Among 10 crystals that contain nickel, the search is for a crystal with a Young's modulus of 252.90 GPa, allowing 8.00 GPa. Each candidate's Young's modulus is computed in turn with PET-OMat-S in UPET 0.3.1.

Earlier calculations provide the volume per atom of each candidate, as listed below.

| candidate | structure | volume per atom (Å³) |
|---|---|---|
| NiIrRuGe | P4mm | 13.4 |
| FeCo3Ni4B4 | Amm2 | 8.7 |
| ZnGa4Ni | C2/m | 17.1 |
| Fe3CoNi5Pt3 | Pmmm | 12.1 |
| Co2NiAuSn4 | P2/m | 18.7 |
| CoNi2Pd2 | I4mm | 12.7 |
| NiAgSe2S2 | P2/m | 19.3 |
| Fe5NiC2 | C2 | 10.0 |
| Ti3NbAl6Ni2 | P2/m | 15.0 |
| Co2Ni2Pt | R3m | 12.1 |

Earlier results for crystals that contain nickel show that those with a larger volume per atom mostly have a lower Young's modulus, and this guides the choice among the candidates.

The first calculation, for Co2NiAuSn4, yields 101.60 GPa. The last result lies below the target, which points to a crystal with a smaller volume per atom. Co2Ni2Pt, at 12.1 Å³, produces 253.46 GPa. This crystal is therefore the one sought, and the search ends here.